### Adjusting strain along [001] under uniaxial stress to reach a set volume per atom for ScAlO3 (Cm)

The aim is to find the strain along [001] under uniaxial stress at which the volume per atom of ScAlO3 (Cm) comes to 11.43 Å³, within 0.01 Å³, using SevenNet-l3i5 calculations in SevenNet 0.13.0. The accessible settings are limited to -3.6, -2.4, -1.2 and 0 %, and no intermediate values can be run.

A first run at −1.2 % yields 11.35 Å³. Physically, stretching a crystal usually gives it more volume. The value so far being too low, the next run uses 0 % and produces 11.43 Å³. That result lies within the tolerance, so the search stops here after two runs.